### Finding the biaxial strain in the (11-20) plane that gives LiTaO3 (R3c) the wanted volume per atom

This entry searches for the biaxial strain in the (11-20) plane at which the volume per atom of LiTaO3 (R3c) is 10.01 Å³, allowing 0.03 Å³. LDA calculations in SIESTA supply the values. For reference, the settings that can be run are -2.4, -1.2, 0, +1.2 and +2.4 %. Values in between cannot be computed directly.

I start at 0 %, which gives 10.18 Å³. So far the result is too high. It is known that stretching a crystal usually gives it more volume. That points to −2.4 % as the next setting, and it gives 9.84 Å³. Linearly, the last two runs point to about −1.2 %. The run at −1.2 %, as close as the settings allow, gives 10.01 Å³. The target of 10.01 Å³ is now met within the tolerance, so the search ends after three runs.